Calculations with PET-OMAD-S in UPET were performed for one candidate at a time, to identify which of 11 crystals of two elements has a maximum zone-centre phonon frequency without LO shift of 265.1 cm⁻¹ within 30.0 cm⁻¹. Earlier calculations give the following values of the mean nearest-neighbour distance for the candidates.

```
candidate	structure	mean nearest-neighbour distance (Å)
Pt5Mo	P-62m	2.728
PdSb2	Pa-3	2.676
AlH3	R-3c	1.725
TaC	WC type	2.256
ZrCd3	I4/mmm	3.004
Si3C	R3m	2.017
GeO2	I-42d	1.754
Cd3Pd2	P-3m1	2.720
NbMo	R-3m	2.706
InNi	P6/mmm	2.608
LuRh2	cubic Laves	2.760
```

The choice of candidates relied on earlier results for crystals of two elements, in which the maximum zone-centre phonon frequency without LO shift is mostly lower where the mean nearest-neighbour distance is larger. The calculation for Pt5Mo, taken first, yields 192.1 cm⁻¹. Too low. Moving to a smaller mean nearest-neighbour distance, the next candidate is PdSb2 (2.676 Å), which yields 193.2 cm⁻¹. The value lies below the target. InNi, whose mean nearest-neighbour distance is smaller at 2.608 Å, was calculated next and gives 244.9 cm⁻¹. With this result within the tolerance, the search is complete. It required three runs.